# Search over biaxial strain in the (110) plane for a prescribed minimum direct gap in SrF2 (fluorite)

The aim is to find the biaxial strain in the (110) plane at which the minimum direct gap of SrF2 (fluorite) equals 6.946 eV to within 0.010 eV. Calculations were performed with AM05 in Quantum ESPRESSO. The computed settings are restricted to -1.2, 0, +1.2 and +2.4 %.

The initial calculation at 0 % yields 7.052 eV.

This is above the target. A single run does not show which direction to take, so a second run was made at +1.2 %, giving 6.952 eV. The deviation from the target of 6.946 eV is within the tolerance, and the search ends after two runs.